# The biaxial strain in the (001) plane that brings GaAs (zinc blende) to a chosen strain normal to the plane

The strain normal to the plane of GaAs (zinc blende) should come to 2.47 %, within 0.30 %. The question is which biaxial strain in the (001) plane achieves this, and PBE calculations in CP2K settle it. The calculations could be run only at -3, -1.5, +1.5 and +3 %.

The first run, at +3 %, gives -2.51 %.

The value stands too low at this point. Because a crystal that is stretched in a plane usually gets thinner across it, the right move is clear. The search goes to -1.5 %. There it finds 1.26 %.

Drawing a straight line through the last two results points to about -2.9 %. The closest setting we can use is -3 %. It gives 2.52 %.

With 2.52 % at -3 %, the target of 2.47 % is met. Three runs were needed in all.